The question addressed here is what pressure gives AlGaO3 (Cm) a density of 4.803 g/cm³, to within 0.040 g/cm³. Each step is a calculation with PET-OMat-S, carried out in UPET. The available settings are limited to 0, 5, 10 and 20 GPa.

Starting at 0 GPa, the value obtained is 4.662 g/cm³.

It is known that pressure raises the density. As the value at this point was too low, 5 GPa was chosen next and returned 4.795 g/cm³.

This meets the target within the tolerance, and the search finished after two runs.